Among 13 crystals of space group R32, we calculate the net spin moment per atom of one candidate at a time with PBE+U in VASP 6.6.1, looking for one within 0.030 μB of 0.657 μB.

From previous calculations, the candidates have these values of volume per atom:

```
candidate,volume per atom (Å³)
Sr7FeIr2O12,14.60
TaMn3B4O12,10.50
Ca7NiPt2O12,12.79
GdAl3B4O12,9.33
GdGa9Co3,16.31
CaMn2B2O7,14.95
Gd2Al15Ga3Pd6,17.98
Sr6Cr2Rh3O15,13.98
Ba3CaMn4O12,12.34
LuCr3B4O12,9.97
BaCr2Fe2O7,19.86
EuAl9Ni3,16.61
Ca7MnRh2O12,12.64
```

Previous results give us a rule of thumb for crystals of space group R32. When their volume per atom is larger, their net spin moment per atom is mostly smaller, and this guides the choice.

First up is EuAl9Ni3, and its net spin moment per atom is 0.549 μB.

That is too low, so the next pick has a smaller volume per atom: CaMn2B2O7, at 14.95 Å³. It gives 0.667 μB.

So this is the crystal we set out to find, and it took two runs to get there.